One candidate at a time, HSE06 calculations in VASP 6.6.1 give the band gap of 9 crystals that contain lithium, until one reaches 3.79 eV within 0.20 eV. The crystal structures were relaxed beforehand with a different method, LDA. For all candidates, the mean atomic mass is known beforehand:

| candidate | mean atomic mass (u) |
|---|---|
| Cs2LiSbCl6 (P4/mmm) | 60.7 |
| K2Li8TaNbO10 (P1) | 25.8 |
| LiZnN (half-Heusler) | 28.8 |
| Li8SiO6 (P6_3cm) | 12.0 |
| Li3PS4 (I-42m) | 22.5 |
| Li3PSe3S (Cm) | 40.1 |
| Li2MnO3 (C2/m) | 19.5 |
| Li8TiO6 (P6_3cm) | 13.3 |
| Li2MoSnO6 (R-3) | 32.5 |

Among crystals that contain lithium, a higher mean atomic mass mostly goes with a smaller band gap, according to earlier results. This guides the choice of candidates.

The first run, for Li3PSe3S, yields a band gap of 3.08 eV.

The result is too low, so the next candidate has a lower mean atomic mass: Li2MoSnO6, with 32.5 u. It gives 3.77 eV.

This crystal is the one that was looked for, and the search ends after two runs.